At which biaxial strain in the (0001) plane does the minimum direct gap of ScIn3O6 (R3) come to 1.96 eV, within 0.02 eV? I settle this with PBEsol calculations in VASP. I can run the calculations only at the following settings: -1.5, 0, +1.5 and +3 %.

I start at 0 %. The result is 2.23 eV.

Too high so far. Since a single point does not tell me the direction, I run at +1.5 % as well and obtain 2.11 eV.

I estimate the target at about +3.4 % with a straight line through the previous two runs. Running at +3 %, the nearest setting, I obtain 1.95 eV.

That meets the target of 1.96 eV within the tolerance, and the search ends after three runs.